Target: a volume per atom of 27.964 Å³ for InAs (zinc blende), within 0.080 Å³. Setting varied: pressure. Each run is calculated with HSE06 in VASP. Runs are available only at the following settings: 0, 1, 2, 3 and 4 GPa.

At 0 GPa, the first run yields 28.398 Å³.

The current value is too high. Since pressure lowers the volume per atom, the next run uses 2 GPa, which gives 27.509 Å³.

A straight line through the last two runs reaches the target at about 1.0 GPa. The nearest available setting is 1 GPa, which gives 27.953 Å³.

This is within the tolerance of the target, and the search ends after three runs.

For reference, the runs described above appear below in the order of execution.

| pressure (GPa) | volume per atom (Å³) |
|---|---|
| 0 | 28.398 |
| 2 | 27.509 |
| 1 | 27.953 |